Finding the pressure that gives Ta3SeI7 (P6_3mc) a chosen lattice parameter c

For Ta3SeI7 (P6_3mc), what pressure gives a lattice parameter c of 12.5534 Å within 0.0600 Å? Calculations with PET-MAD-S 1.6+D3(BJ), done in UPET 0.3.1, will tell us. Runs were not possible at arbitrary settings. We could use 0, 2, 4 and 8 GPa and no others.

Our first calculation is at 2 GPa. The result is 13.1813 Å. The result so far is too high. Since pressure usually shortens the lattice parameters, the next setting should lie on the side that corrects this, so we ran 4 GPa, which gave 12.9073 Å. From a linear estimate based on the last two runs, about 6.6 GPa should reach the target. The closest setting available is 8 GPa, giving 12.5564 Å. That is close enough to the target of 12.5534 Å, and no further runs were needed. In total the search took three runs.